Sc3In2N5 (Immm): solving for the share of Sc replaced by Y at a wanted mean nearest-neighbour distance

Question: at what share of Sc replaced by Y does the mean nearest-neighbour distance of Sc3In2N5 (Immm) reach 2.2745 Å, within 0.0050 Å? I answered this with PBE calculations in Quantum ESPRESSO. Only 0, 33.3, 66.7 and 100 % can be run, and nothing in between.

The initial calculation at 66.7 % gives 2.3332 Å. Above the target, and one run cannot tell which way to move. At 33.3 %: 2.2905 Å. Continuing in the same direction to 0 % gives 2.2658 Å. Neither 0 % nor 33.3 % gets within the tolerance, although the two are neighbours and their results enclose 2.2745 Å. Closest: 0 % (2.2658 Å). If the value varied linearly between them, the target would be reached at about 12 %.